Which of 15 films with (11-20) faces has a surface energy of 0.32 J/m², within 0.05 J/m²? I calculated the surface energy with PBE in the unnamed code, one candidate at a time. Values of the mean nearest-neighbour distance from earlier calculations are available for all candidates. They are listed here.

| candidate | crystal structure | film | mean nearest-neighbour distance (Å) |
|---|---|---|---|
| CdHgTeS(11-20) | R3m | 6.7 Å | 2.6006 |
| Zn2Hg2TeSe2S(11-20) | R3m | 8.6 Å | 2.4800 |
| Cd5SeS4(11-20) | R3m | 8.5 Å | 2.5181 |
| ScSb3Te2Se(11-20) | R3m | 4.2 Å | 2.7336 |
| CuAuSnBi(11-20) | P3m1 | 8.9 Å | 2.6980 |
| NiAs(11-20) | NiAs type | 3.6 Å | 2.3294 |
| KNaGe7(11-20) | P3m1 | 9.4 Å | 2.7134 |
| ZrHfNbN3(11-20) | P3m1 | 8.0 Å | 2.1308 |
| MgZnCdO3(11-20) | P3m1 | 9.4 Å | 2.0341 |
| MgCd2O3(11-20) | P3m1 | 5.2 Å | 2.0223 |
| MgZnO2(11-20) | P3m1 | 4.9 Å | 1.9223 |
| LiGaTe2(11-20) | R3m | 19.8 Å | 2.6074 |
| Ga4SbAsP2(11-20) | R3m | 10.2 Å | 2.4213 |
| In3Ag5(11-20) | P-3m1 | 6.2 Å | 2.9016 |
| Ni3CuSn2(11-20) | P-6m2 | 4.3 Å | 2.5685 |

I relied on a trend seen in earlier results for films with (11-20) faces: where the mean nearest-neighbour distance is larger, the surface energy mostly falls.

For the first candidate, Ni3CuSn2(11-20), the surface energy is 0.78 J/m².

Too high, so I looked for a larger mean nearest-neighbour distance and took ScSb3Te2Se(11-20) (2.7336 Å). The result is -0.04 J/m².

A straight line through the last two results puts the target at a mean nearest-neighbour distance of about 2.6611 Å. Of the remaining candidates, CuAuSnBi(11-20) comes nearest, at 2.6980 Å. It gives 0.55 J/m².

The result lies above the target, so the next candidate was KNaGe7(11-20), with a larger mean nearest-neighbour distance of 2.7134 Å. Its result is 0.34 J/m².

This crystal meets the target of 0.32 J/m², and I ended the search here.